The minimum direct gap of crystals that contain fluorine and the selection of a candidate

This section seeks, among 10 crystals that contain fluorine, one whose minimum direct gap is 0.944 eV within 0.200 eV. Each candidate is calculated in turn with PBEsol in VASP 6.6.1. Before these calculations, all structures were relaxed with PBE. For all candidates, the known mean atomic mass is given in the following table.

| candidate | structure | mean atomic mass (u) |
|---|---|---|
| HfGe3F10 | Pmmm | 41.9 |
| BaHfO2F2 | R3m | 64.3 |
| Li2HfF6 | P-31m | 34.0 |
| SrPdF4 | I4/mcm | 45.0 |
| Rb2SnF6 | P-3m1 | 44.8 |
| Cs2Au2Br5F | Fmm2 | 107.8 |
| SrCa2F6 | I4/mmm | 31.3 |
| Cs2ScInF6 | Fm-3m | 54.0 |
| K2SiF6 | Fm-3m | 24.5 |
| BiF3 | Pnma | 66.5 |

As earlier results for crystals that contain fluorine show, those with a higher mean atomic mass tend to have a smaller minimum direct gap, which serves as a guide in choosing candidates.

The first candidate is BaHfO2F2, with a minimum direct gap of 4.535 eV. Next comes Cs2Au2Br5F, chosen for its higher mean atomic mass of 107.8 u because the last result was too high, and it yields 1.049 eV. The tolerance is satisfied, which identifies this crystal as the one the search was looking for.